Which of 10 films with (010) faces has a minimum direct gap of 5.65 eV, to within 0.10 eV? To answer this, the minimum direct gap is calculated for individual candidates in turn, using r2SCAN in the unnamed code.

For each candidate, the mean nearest-neighbour distance is already known from previous calculations and is listed below.

| candidate | crystal structure | film | mean nearest-neighbour distance (Å) |
|---|---|---|---|
| LuTaO4(010) | Pc | 10.1 Å | 1.968 |
| TaNbO5(010) | P2_1/m | 9.6 Å | 1.870 |
| In3BiS6(010) | P2_1/m | 5.8 Å | 2.448 |
| YSc2In2N5(010) | Imm2 | 4.6 Å | 2.243 |
| KClO3(010) | P2_1/m | 14.0 Å | 1.739 |
| Na2HfZnO4(010) | C2/m | 4.7 Å | 2.041 |
| Mg2Zn2CdTe5(010) | Imm2 | 8.9 Å | 2.683 |
| Ta2O5(010) | Pmmn | 19.7 Å | 1.905 |
| Zn2SiO4(010) | Pbam | 14.0 Å | 1.834 |
| ZnCdTe2(010) | Cm | 4.4 Å | 2.623 |

For films with (010) faces, earlier results indicate that the minimum direct gap is mostly smaller where the mean nearest-neighbour distance is larger. This trend is used to select the next candidate. The search begins with ZnCdTe2(010). Its minimum direct gap is calculated as 2.57 eV. The result lies below the target, so Zn2SiO4(010) is taken next because of its smaller mean nearest-neighbour distance of 1.834 Å. It gives 2.60 eV. Since the result falls short of the target, the next candidate should have a smaller mean nearest-neighbour distance. This is KClO3(010) (1.739 Å), which gives 5.66 eV. This is the crystal in question, and no further candidates are examined.